Effect of biaxial strain in the (100) plane on the density of Zn3CdSe2S2 (Cmm2)

The biaxial strain in the (100) plane is varied until the calculated density of Zn3CdSe2S2 (Cmm2) comes within 0.01 g/cm³ of 4.83 g/cm³. All runs use SevenNet-0+D3(BJ) in SevenNet. The admissible settings for a run are limited to 0, +0.8, +1.6 and +2.4 %.

The first run, at 0 %, gives 4.91 g/cm³. At this stage the result was too high. It is known that stretching a crystal usually lowers its density. Accordingly, the search moved to +0.8 %, where the calculated value was 4.87 g/cm³. A straight line through the last two runs reaches the target at about +1.60 %. The nearest available setting, +1.6 %, gives 4.83 g/cm³. As this is within the tolerance of the target value, no further runs were made. The search required three runs.